Using VASP with PBE, we search for the biaxial strain in the (11-20) plane at which Al2SbAs (R3m) has a volume per atom of 27.2 Å³, to within 0.1 Å³. Runs can be done at -2, -1, 0, +1 and +2 %, but not at any setting in between or beyond.

At +2 %, the first result is 27.6 Å³. The value we have is too high, and we know that stretching a crystal usually gives it more volume. That points us to +1 %. This run gives 27.2 Å³. This result is close enough, so no further runs are needed.